For HfGe2SnO8 (Cmm2), the biaxial strain in the (010) plane is sought at which the mean nearest-neighbour distance equals 1.957 Å within a tolerance of 0.003 Å. The mean nearest-neighbour distance is calculated with PBEsol using VASP. Calculations are available only at -2.4, -1.2, 0, +1.2 and +2.4 %.

Starting at -1.2 %, the calculation gives 1.915 Å. The value obtained so far is too low. Since stretching a crystal usually moves its atoms apart, the next setting is +1.2 %, which gives 1.945 Å. The last two results, joined by a straight line, point to about +2.2 %. The nearest available setting is used, at +2.4 %, and gives 1.958 Å. This lies within the tolerance, and no further runs are required.